# Selecting among crystals that contain gallium by minimum direct gap

This section records a search among 11 crystals that contain gallium for one with a minimum direct gap of 4.830 eV, with a tolerance of 0.100 eV. Candidates are calculated one after another with r2SCAN using VASP. The structures used had previously been relaxed with PBE.

The search is guided by the mean atomic mass, known for all candidates and given below.

| candidate | structure | mean atomic mass (u) |
|---|---|---|
| Ga3In3As2P4 | Cm | 68.9 |
| Lu3GaO6 | Cm | 69.1 |
| LuGa3O6 | Cm | 48.0 |
| ScGaO3 | Pnma | 32.5 |
| Sc3GaN4 | P-6m2 | 32.6 |
| GaIn2As2P | P3m1 | 80.0 |
| Ga2SeS2 | Imm2 | 56.5 |
| AlGaIn2N4 | P3m1 | 47.8 |
| AlGa4AsN6 | P3m1 | 38.7 |
| ScAlGa4N6 | P3m1 | 36.2 |
| ScGa3O6 | R3 | 35.0 |

For crystals that contain gallium, previous results indicate that the mean atomic mass and the minimum direct gap tend to move in opposite directions, a higher mean atomic mass mostly accompanying a smaller minimum direct gap. The next candidate is chosen with this in mind.

For ScAlGa4N6, the first candidate, the minimum direct gap comes out at 2.618 eV.

This is too low, so the next candidate has a lower mean atomic mass: Sc3GaN4, with 32.6 u. It gives 1.591 eV.

The result for Sc3GaN4 moved away from the target, against the rule of thumb, so mean atomic mass is not all that counts. The search continues. Since the result falls short of the target, ScGaO3 is chosen next for its lower mean atomic mass of 32.5 u. Its value is 4.770 eV.

This is the crystal sought, as its value is close enough to 4.830 eV.